Tuning the band gap of SnC (zinc blende) by biaxial strain in the (001) plane

Which biaxial strain in the (001) plane gives SnC (zinc blende) a band gap of 0.637 eV within 0.020 eV? Calculations with PBE in FLEUR MaX-R8.1 answer this. The geometries come from a prior relaxation with PBEsol. No settings other than -1.5, 0, +1.5 and +3 % can be run.

The first run, at 0 %, gives 0.826 eV.

The value is too high, but a single point gives no direction. At +1.5 % the result is 0.632 eV.

This meets the target within the tolerance, which ends the search.

The interpolated setting for exactly 0.637 eV is about +1.46 %.